Tuning the volume per atom of ZrHf3O8 (P1): a search over biaxial strain in the (001) plane

At which biaxial strain in the (001) plane does the volume per atom of ZrHf3O8 (P1) come to 11.16 Å³, within 0.02 Å³? Calculations with MACE-MPA-0, run in MACE 0.3.16, are used to find out. Calculations are available only at -1.5, -0.75, 0, +0.75 and +1.5 %.

A first run at 0 % yields 11.40 Å³.

At this stage the result is too high. It is known that stretching a crystal usually gives it more volume, so the search moved to −1.5 %, which gave 11.17 Å³.

With 11.17 Å³ at −1.5 %, the target of 11.16 Å³ is reached. In total, two runs were made.